For HfB2 (P6/mmm), we look for the share of Hf replaced by Ta that gives a transverse speed of sound of 3.96 km/s within 0.02 km/s. The transverse speed of sound is calculated with PET-OMAD-S, using UPET. Runs can be done at 0, 25, 50, 75 and 100 %, and at no other setting.

Starting at 50 %, the calculation gives 4.12 km/s. This is too high. One run does not show which direction to go, so a second run is made at 0 %. It gives 4.28 km/s. A linear estimate from the last two runs puts the target near 100 %. We use the closest available setting, 100 %. It gives 3.83 km/s. A straight line through the last two runs reaches the target at about 71 %. The nearest available setting is 75 %, and it gives 3.97 km/s. No further runs are needed, because this value is within the tolerance. In total, the search took four runs.